TaTlCu2S4 (Ama2): the biaxial strain in the (001) plane for a given minimum direct gap

Wanted is the biaxial strain in the (001) plane at which the minimum direct gap of TaTlCu2S4 (Ama2) comes to 1.43 eV, give or take 0.02 eV. The answer comes from calculations with PBEsol in SIESTA. Results can be obtained at -2.4, -1.2, 0, +1.2 and +2.4 % only.

A first calculation at +2.4 % yields 1.70 eV. At the extreme setting of the first run, the value is too high. This leaves settings on one side only. The search moves to +1.2 %. It gives 1.60 eV.

By a straight line through the last two results, the target lies at about -0.8 %. The nearest setting available is -1.2 %. There the result is 1.38 eV. The target lies somewhere between the runs at -1.2 % and +1.2 %. Next comes a run at 0 %, which gives 1.49 eV. No setting meets the target. The target 1.43 eV falls between the results for -1.2 % and 0 %, which are neighbours. Both miss the tolerance. The nearer one is -1.2 %, at 1.38 eV. Linear interpolation gives about -0.7 %.